Choosing the thickness of a film with (101) faces at which WSi2 (I4/mmm) attains a required density of states near the Fermi level

At which thickness of a film with (101) faces does the density of states near the Fermi level of WSi2 (I4/mmm) reach 0.65 states/eV per atom, to within 0.01 states/eV per atom? Calculations with PBEsol in GPAW 26.7.0 are used to find out. A run may be requested at 5.9, 8.9, 11.9 and 14.8 Å, but not at any other setting.

The first run, at 8.9 Å, gives 0.44 states/eV per atom. The result falls short of the target, but it does not tell us which way to go. A second run at 5.9 Å gives 0.65 states/eV per atom. Since this is close enough to 0.65 states/eV per atom, the search ends at this point.